Which of 13 crystals that contain carbon has an effective electron mass of 1.0 mₑ, within 0.1 mₑ? We calculate the effective electron mass one candidate at a time with HISS in the unnamed plane-wave code. All structures come from a prior relaxation with HSE06+D3.

Previous calculations supply the band gap for all candidates. We list them here.

```
candidate  structure  band gap (eV)
CO2           rutile          9.322
SeCO             R3m          5.727
CS2           rutile          4.428
CO2             Cmce          9.327
TeH27C17         P-1          2.962
FeC5O5          C2/c          5.432
H4CN2O       P-42_1m          7.485
Se2C        P4_2/mnm          3.515
H3C4S2NO         P-1          2.286
H27C17S          P-1          3.844
H4SeC7          Pbca          3.625
H4SeCN2       Pmc2_1          4.462
H4CSN2        P2_1/c          6.088
```

For crystals that contain carbon, earlier results link a larger band gap to a smaller effective electron mass in most cases, and we pick candidates accordingly.

1. The first candidate is CS2, and its effective electron mass comes out as 1.5 mₑ.
2. We need a lower result, so we take FeC5O5, with a larger band gap of 5.432 eV. The calculation gives 3.4 mₑ.
3. The result for FeC5O5 runs against the rule of thumb, so other factors besides the band gap play a part. We need a lower result, so we take CO2 (Cmce), with a larger band gap of 9.327 eV. The calculation gives 0.7 mₑ.
4. A straight line through the last two results puts the target at a band gap of about 8.894 eV. Of the crystals left, CO2 (rutile) comes nearest, with 9.322 eV. It gives 0.7 mₑ.
5. The value falls short, and H4CSN2 (band gap 6.088 eV, which is smaller) comes next, giving 1.1 mₑ.

This crystal meets the target of 1.0 mₑ, so the search ends after five runs.